Si (diamond): the share of Si replaced by Ge that gives a density of 4.337 g/cm³ within 0.100 g/cm³ is sought. Each run uses PET-OMAD-S in UPET. The available settings are 0, 37.5, 62.5, 75 and 100 %, and no others can be run.

Run 1: 75 %, result 4.649 g/cm³. The value is above target. To find the direction, a second run at 100 % gives 5.289 g/cm³. Straight-line estimate: 63 %. Next run at 62.5 %, the nearest available, returns 4.305 g/cm³. The target is met within tolerance after three runs. No further runs.